The task is to find, among 8 crystals that contain gallium, one with a band gap of 0.33 eV ± 0.03 eV. Candidates are calculated one by one with LDA in GPAW 26.7.0.

The candidates and their mean nearest-neighbour distances from earlier calculations are listed in the table.

<table>
<tr><th>candidate</th><th>structure</th><th>mean nearest-neighbour distance (Å)</th></tr>
<tr><td>Ga3Au2Ir2Si3</td><td>Pm</td><td>2.4813</td></tr>
<tr><td>Al2Ga4As3P3</td><td>C2</td><td>2.3763</td></tr>
<tr><td>Ga4As2BrCl</td><td>Pm</td><td>2.4311</td></tr>
<tr><td>Ga4TeSeS2</td><td>P3m1</td><td>2.4150</td></tr>
<tr><td>GaInSbAs</td><td>P3m1</td><td>2.5301</td></tr>
<tr><td>GaInAsP</td><td>R3m</td><td>2.4159</td></tr>
<tr><td>GaBP2</td><td>R3m</td><td>2.0605</td></tr>
<tr><td>Ga3Rh</td><td>Cu3Au type</td><td>2.7287</td></tr>
</table>

In crystals that contain gallium, mean nearest-neighbour distance and band gap mostly move in opposite directions, according to earlier results. So a larger mean nearest-neighbour distance points to a smaller band gap. This guides the choice. The search starts with Al2Ga4As3P3, whose band gap is 1.30 eV. The value is too high. So the next pick is Ga3Rh, whose mean nearest-neighbour distance is larger, at 2.7287 Å. It gives 0.00 eV. This is below the target. A candidate with a smaller mean nearest-neighbour distance is needed, and GaInSbAs (2.5301 Å) is chosen. It gives 0.00 eV. The result lies below the target. Next is Ga4TeSeS2, with a smaller mean nearest-neighbour distance of 2.4150 Å. It gives 0.33 eV. This crystal meets the target of 0.33 eV. The search stops here.